Among 10 sheets that contain germanium, we seek one with an electron affinity of 4.2 eV ± 0.1 eV, computing candidates in turn with PBE using GPAW. The calculations use structures previously relaxed with PBEsol.

The band gap of each candidate is known from earlier calculations, as listed below.

```
candidate   band gap (eV)
TiGeO3              1.797
GeSn3O4             2.444
Ge5P6C              0.766
GeIBr               2.013
GeI2                2.165
GeSiO3              4.341
GeBi2Te4            0.986
GeBr2               2.337
SiGe10P12C          1.336
GeSnSe2S2           0.462
```

Guided by earlier results, in which sheets that contain germanium with a larger band gap mostly show a smaller electron affinity, the search proceeds accordingly.

The calculation begins with TiGeO3 and yields 3.9 eV.

The value is too low. SiGe10P12C, with a smaller band gap (1.336 eV), gives 4.2 eV.

This is the crystal sought, found after two runs.